**Candidates for a given mean nearest-neighbour distance from crystals of three elements**

We look for a crystal among 15 crystals of three elements whose mean nearest-neighbour distance is 1.59 Å, to within 0.04 Å. Each candidate is calculated in turn, using GFN1-xTB in tblite. Each candidate's mean atomic mass is already known. The table below shows these values.

```
candidate          mean atomic mass (u)
Al2GaP3 (I-4m2)                      36
In7As6P (R3)                         92
In4As3P (P-43m)                      89
Ga6SbAs5 (P3m1)                      76
B3SbN4 (Imm2)                        26
Si3Ge4Pb (P3m1)                      73
AlIn2P3 (P-3m1)                      58
LiTi2Se4 (spinel)                    60
LiAg3I4 (P-43m)                     105
Si2CN4 (P2_1/m)                      18
Ga3InP4 (Pm)                         56
Al4AsP3 (R-3m)                       34
WSeS (P-3m1)                         98
Al3In2P5 (Imm2)                      47
Al3BAs4 (P-43m)                      49
```

Within crystals of three elements, the mean atomic masses and mean nearest-neighbour distances from earlier results mostly rise together. A higher mean atomic mass thus points to a larger mean nearest-neighbour distance. This guides which candidate is tried next.

First, WSeS is calculated. The result is 2.45 Å.

Too high, so we move to a lower mean atomic mass. The candidate is Al4AsP3, at 34 u. The calculation yields 2.55 Å.

Against the trend, Al4AsP3 gives a result further from the target. The search goes on, with mean atomic mass as a guide but not a rule. Since the value exceeds the target, we choose a lower mean atomic mass: Si2CN4 (18 u), which gives 1.59 Å.

This is the crystal that was looked for. No further candidates need to be checked.